Which of 11 films that contain niobium has a density of states near the Fermi level of 1.107 states/eV per atom, within 0.020 states/eV per atom? The density of states near the Fermi level is calculated with r2SCAN in the unnamed plane-wave code, one candidate at a time.

Values of the mean nearest-neighbour distance from earlier calculations are collected below for all candidates.

| candidate | crystal structure | film | mean nearest-neighbour distance (Å) |
|---|---|---|---|
| Nb2AsP(010) | Imm2 | 6.9 Å | 2.51 |
| NbB(001) | Cmcm | 6.3 Å | 2.05 |
| Nb3W3S2O10(100) | – | 10 Å, S at the surface | 2.03 |
| ScNbSi2(010) | Pmc2_1 | 15.6 Å | 2.53 |
| NbW2Mo4(001) | – | 10 Å, Nb at the surface | 2.65 |
| Nb2SbC(11-20) | P6_3/mmc | 8.3 Å | 2.32 |
| Nb5W2(100) | I4/mmm | 6.4 Å | 2.66 |
| NbAl5Ni2(100) | I4/mmm | 3.9 Å | 2.43 |
| Nb3W3Se2O10(100) | – | 10 Å, Se at the surface | 2.05 |
| Ta2NbC3(10-10) | P-3m1 | 13.7 Å | 2.13 |
| NbSi2(100) | I4/mmm | 6.6 Å | 2.54 |

Earlier results for films that contain niobium show that those with a larger mean nearest-neighbour distance mostly have a higher density of states near the Fermi level, and this guides the choice. The first candidate is NbB(001), with a density of states near the Fermi level of 0.307 states/eV per atom. Too low. Next comes Nb5W2(100), whose mean nearest-neighbour distance is larger at 2.66 Å, and it gives 1.094 states/eV per atom. This is within the tolerance of the target, so this crystal is the one sought.